We searched 9 crystals of space group I-4 for a crystal whose formation energy equals −0.659 eV/atom to within 0.020 eV/atom, calculating one candidate at a time with LDA in Quantum ESPRESSO.

The mean atomic mass was already known for every candidate and is listed below.

```
candidate	mean atomic mass (u)
HgAl2Se4	81.49
In5As4P	90.48
Pd3P	87.56
AlInAg2Te4	108.49
Pd3Sb	110.25
SiGe5N8	35.95
Zr2HfTiO8	44.73
ZnAl2Se4	62.18
Pd3As	98.55
```

Candidates were selected using the trend found earlier for crystals of space group I-4: a higher mean atomic mass mostly came with a higher formation energy.

The first candidate was ZnAl2Se4, for which the formation energy came out as −0.801 eV/atom. Since the value fell short of the target, the next candidate had a higher mean atomic mass. This was HgAl2Se4 (81.49 u), which gave −0.670 eV/atom. This value agreed with the target of −0.659 eV/atom within the tolerance, and the crystal was taken as the one sought.